## Which of the crystals that contain oxygen has the band gap we want

Which of these 9 crystals that contain oxygen has a band gap of 6.01 eV, within 0.20 eV? We'll check them one by one, using revPBE+D3 in GPAW. Structures first, then these numbers. The structures were relaxed with PBEsol.

What we know going in is the mean atomic mass of every candidate:

| candidate | structure | mean atomic mass (u) |
|---|---|---|
| AlInO3 | cubic perovskite | 37.96 |
| AlGaO3 | cubic perovskite | 28.94 |
| LiGa2AgO4 | P3m1 | 39.78 |
| SnO2 | C2 | 50.24 |
| Si2SnO6 | C2 | 30.10 |
| Ge2SnO6 | C2 | 40.00 |
| BeO | P4_2/mnm | 12.51 |
| SiGeO4 | P2_1 | 27.45 |
| MgSnO3 | R3c | 38.20 |

Here is a useful trend. Among crystals that contain oxygen, when the mean atomic mass is higher, the band gap is mostly smaller. Earlier results show this. We follow it.

The first run is Ge2SnO6, and it gives 2.78 eV. Too low. So next we want a lower mean atomic mass. That's SiGeO4, at 27.45 u. It gives 4.35 eV. Linear estimate: a mean atomic mass of about 14.18 u. Closest remaining: BeO, at 12.51 u. Value: 7.35 eV. Here is where the search stands after three runs. Going by the results and the rule that guided us, the crystal we want should have a mean atomic mass between 12.51 u and 27.45 u. No candidate left to try sits in that window. The closest result was for BeO, with 7.35 eV.